Among 10 crystals that contain tin, the search looks for an effective hole mass of 1.450 mₑ, allowing 0.080 mₑ. Each candidate is calculated separately with AM05 in SIESTA.

The table lists the band gap of every candidate, taken from earlier calculations.

| candidate | structure | band gap (eV) |
|---|---|---|
| ZnCdSn2O6 | R3 | 1.08 |
| Si2GeSnO8 | Cmm2 | 1.89 |
| GeSnO4 | P-42_1m | 0.34 |
| Si3SnO8 | P3m1 | 2.90 |
| TiSnO3 | P4mm | 1.04 |
| Mg2GeSnO6 | R3 | 2.21 |
| SnPb3Te4 | P4/mmm | 0.37 |
| Ti4GeSnO12 | C222 | 3.35 |
| Ti2GeSnO8 | Pmmm | 1.11 |
| SiGe2SnO8 | P3m1 | 2.23 |

For crystals that contain tin, earlier results link a larger band gap to a larger effective hole mass in most cases. Candidates are chosen with this in mind.

The search starts with ZnCdSn2O6, which gives 2.429 mₑ.

This is too high, so the next candidate has a smaller band gap: GeSnO4, with 0.34 eV. It gives 1.493 mₑ.

The search ends with this crystal.